**Which of the crystals of two elements reaches a target minimum direct gap**

Using TPSS in Quantum ESPRESSO, we calculate the minimum direct gap of 14 crystals of two elements one after another until one reaches 2.524 eV within 0.200 eV. The calculations start from structures relaxed with PBEsol.

For every candidate, the mean atomic mass is already known and appears in the following table.

```
candidate    structure  mean atomic mass (u)
BeO           P4_2/mnm                  12.5
RbF          rock salt                  52.2
TiO2          fluorite                  26.6
Al2O3              R3m                  20.4
BaO          rock salt                  76.7
BP         zinc blende                  20.9
SiO2          I4_1/amd                  20.0
Nb2O5             Pbam                  38.0
Sc2O3              R3m                  27.6
MgS          rock salt                  28.2
CaF2          fluorite                  26.0
BaS2            I4/mmm                  67.2
BaO2            I4/mmm                  56.4
CuI           wurtzite                  95.2
```

In earlier results for crystals of two elements, the minimum direct gap is mostly smaller where the mean atomic mass is higher. This guides which candidate we examine next.

For BaS2, the first candidate, we obtain a minimum direct gap of 1.349 eV. The value falls short of the target, and we choose BaO2, whose mean atomic mass is lower at 56.4 u. It gives 2.424 eV. This crystal meets the requirement, and no further candidates need checking.